Which biaxial strain in the (0001) plane brings the density of Si2C3 (R3m) to 3.14 g/cm³, within 0.01 g/cm³? Calculations with PET-OMAD-S, carried out in UPET, settle this. Runs are possible at 0, +0.5, +1 and +1.5 % and at no other setting.

At 0 %, the calculation yields 3.17 g/cm³. The current value is too high. Since stretching a crystal usually lowers its density, the setting should move accordingly. The next run uses +1 %. Its value is 3.11 g/cm³.

A straight line through the last two runs reaches the target at about +0.50 %. The nearest available setting is +0.5 %, and it gives 3.14 g/cm³. This lies within the tolerance. The search ends here.